The aim is the strain along [11-20] under uniaxial stress at which MgGeN2 (R-3m) has a uniaxial stress of -1.81 GPa, to within 0.40 GPa. Calculations use PET-OMAD-S in UPET 0.3.1. The choice is limited to -1, -0.5, +0.5 and +1 %, since calculations are possible at these settings and at no others.

A first run at -1 % yields -4.27 GPa. It is known that more stretching needs more tensile stress. Because the current value is too low, the next run used +0.5 % and obtained 1.98 GPa. The last two runs, joined by a straight line, point to about -0.41 %. At -0.5 %, the nearest available setting, the result is -2.06 GPa. Since the result is within the tolerance, the search ends.

Each run mentioned above appears in the table below, listed in the order it was made.

| strain (%) | uniaxial stress (GPa) |
|---|---|
| -1 | -4.27 |
| 0.5 | 1.98 |
| -0.5 | -2.06 |